**Finding the pressure that gives Ag (hcp) a chosen Drude plasma energy**

Using FLEUR with PBEsol, we search for the pressure at which the Drude plasma energy of Ag (hcp) equals 9.196 eV within 0.005 eV. Calculations are possible at 0, 1.5, 3 and 4.5 GPa, but not at any setting in between.

Starting at 0 GPa, we obtain 9.094 eV. At the extreme setting the value is too low. With no setting further out to try, the search has to continue on the opposite side, and 3 GPa is the next candidate. Its result is 9.163 eV.

A linear estimate from the last two runs puts the target at about 4.4 GPa. The nearest setting we can use is 4.5 GPa, giving 9.197 eV. That is within the tolerance, so the search finishes after three runs.